### Finding the pressure that gives MgZnO2 (R3m) a chosen band gap

For MgZnO2 (R3m), which pressure gives a band gap of 1.86 eV, within 0.01 eV? We answer this with calculations in FLEUR, using PBE. All structures had first been relaxed with PBEsol, and the calculations were then done on them. The choice of settings is limited to 0, 2, 4 and 8 GPa, and no further values can be calculated.

A first calculation at 4 GPa yields 1.79 eV. Too low, then. Since one run alone does not indicate the direction, we make a second at 2 GPa and obtain 1.76 eV. A linear estimate from the last two runs puts the target at roughly 8.7 GPa. We therefore run at 8 GPa, the closest available setting, and obtain 1.86 eV. This is within the tolerance of the target, and the search is complete.

For reference, the runs are gathered below in the sequence in which they were performed.

| pressure (GPa) | band gap (eV) |
|---|---|
| 4 | 1.79 |
| 2 | 1.76 |
| 8 | 1.86 |